The question is at which biaxial strain in the (001) plane the band gap of Pb2SO5 (C2/m) reaches 3.20 eV, within 0.01 eV. This can be answered with calculations using PBE in Quantum ESPRESSO. Of all the settings one might want, only -1, 0, +1 and +2 % can actually be computed.

The first calculation is at 0 % and yields 3.16 eV. Since the result is too low and a single run cannot tell the direction, I checked +2 % as well. The result there is 3.10 eV. From a straight line through the two most recent results, the target should be at about -1.3 %. The run at -1 %, as close as possible to that, gives 3.20 eV. That is within tolerance of the target, so the search stops here.